Which of the single layers has the required ionisation energy

In this exercise, the ionisation energy of 16 single layers is calculated candidate by candidate with HSE03 in VASP, until one is found at 6.4 eV within 0.1 eV. The crystal structures used here had previously been relaxed with PBE+D3(BJ).

Earlier calculations provide the band gap for every candidate. These values are collected below.

```
candidate  band gap (eV)
InSe                2.30
Sc2CdSe4            1.87
TiS2                0.41
Sb2Te3              1.06
SnS2                2.21
SnPbI6              1.25
BiBr3               3.57
PtS2                2.54
Bi2Te3              1.38
Y2Se3               2.65
Sb2Se3              1.17
WSe2                2.04
InS                 2.62
HfIN                1.59
HfNCl               3.06
SnSeS               1.44
```

Among single layers, a larger band gap has mostly gone together with a higher ionisation energy in earlier results. We use this tendency to choose among the candidates.

The search starts at Sb2Te3, whose calculated ionisation energy is 5.0 eV. This is too low, so a crystal with a larger band gap is taken next: PtS2, with a band gap of 2.54 eV. It gives 7.0 eV. From a linear estimate based on the last two results, the target should lie at a band gap of about 2.10 eV. The nearest candidate left is WSe2 (2.04 eV), which gives 5.4 eV. Assuming a straight-line relation between the last two results, we arrive at a band gap of about 2.35 eV. Taking InSe, at 2.30 eV the nearest remaining, we find 6.4 eV. This crystal is therefore the one sought, and the search ends here.